## A target formation energy among crystals that contain lanthanum

Among 11 crystals that contain lanthanum, we look for one with a formation energy of -3.8003 eV/atom, to within 0.0800 eV/atom. Each candidate is calculated in turn with PBE+D3(BJ), using SIESTA. We already know the mean atomic mass of all candidates, as follows.

| candidate | structure | mean atomic mass (u) |
|---|---|---|
| LaAgF4 | P-6m2 | 53.80 |
| Ba2LaSbO6 | C2/m | 63.13 |
| LiLaF4 | P-6m2 | 36.97 |
| CaLa4HgSe8 | I-4 | 102.01 |
| KLaF4 | P-6m2 | 42.33 |
| La4MgHgSe8 | I-4 | 100.88 |
| SrLa4HgSe8 | I-4 | 105.40 |
| LaAlO3 | R-3c | 42.78 |
| LaBiI2O2 | P4mm | 105.61 |
| LaLuO3 | P3m1 | 72.38 |
| RbLaCl4 | R-3m | 61.03 |

Earlier results for crystals that contain lanthanum show that those with a higher mean atomic mass mostly have a higher formation energy, and this guides the choice.

The first candidate is LaAgF4, and its formation energy comes out as -3.2099 eV/atom. That is too high, so we turn to a crystal with a lower mean atomic mass: LiLaF4, whose mean atomic mass is 36.97 u. It gives -3.7766 eV/atom. This is the crystal we were looking for, and the search ends here.